## SrZrAl2O6 (P4/mmm): volume per atom against pressure

We look for the pressure at which SrZrAl2O6 (P4/mmm) has a volume per atom of 10.107 Å³. A deviation of up to 0.020 Å³ is accepted. Each run is a MACE-MPA-0 calculation with MACE. The list of possible settings is fixed: 0, 2, 4, 6 and 8 GPa. Runs at other settings are not possible.

We start at 0 GPa. The result is 10.316 Å³. The search stands at a value that is too high. It is known that pressure lowers the volume per atom. Following that, the next setting is 2 GPa. It gives 10.206 Å³. The last two runs suggest, by a straight line, a setting of about 3.8 GPa. The closest we can use is 4 GPa. It gives 10.103 Å³. We have our setting. 4 GPa yields 10.103 Å³, within range of 10.107 Å³, after three runs.

This table gathers all runs described so far. Each row is one run, in order.

| pressure (GPa) | volume per atom (Å³) |
|---|---|
| 0 | 10.316 |
| 2 | 10.206 |
| 4 | 10.103 |